The aim of this numerical experiment is to find, among 9 crystals that contain cobalt, one whose bulk modulus is 213 GPa within 4 GPa. The bulk modulus is calculated with MACE-MPA-0 in MACE 0.3.16, one candidate at a time. Values of the volume per atom from earlier calculations are available for all candidates and are listed below.

```
candidate    structure  volume per atom (Å³)
CoNiRuGe6         P3m1                16.070
MnCo3Si3Pb          R3                13.044
Al2CoCuRu2        Cmmm                12.915
Co4Rh             Immm                11.786
MnCo3           P4/mmm                11.507
CoRu3Si2Ge2         Pm                13.958
TiTaAl3Co3        R-3m                13.551
Al3CoRhRu         Amm2                12.984
TiTaCo6         P4/mmm                11.932
```

The choice of candidate follows a trend seen in earlier results for crystals that contain cobalt: where the volume per atom is larger, the bulk modulus is mostly lower.

1. We begin with CoNiRuGe6, and the calculation gives 121 GPa.
2. To raise the value toward the target, a crystal with a smaller volume per atom is chosen next: Al2CoCuRu2, at 12.915 Å³, which gives 182 GPa.
3. The result is below the target, so we continue with Co4Rh, a candidate with a smaller volume per atom (11.786 Å³), and obtain 210 GPa.

That agrees with the target of 213 GPa closely enough, so this is the crystal in question, and the search stops.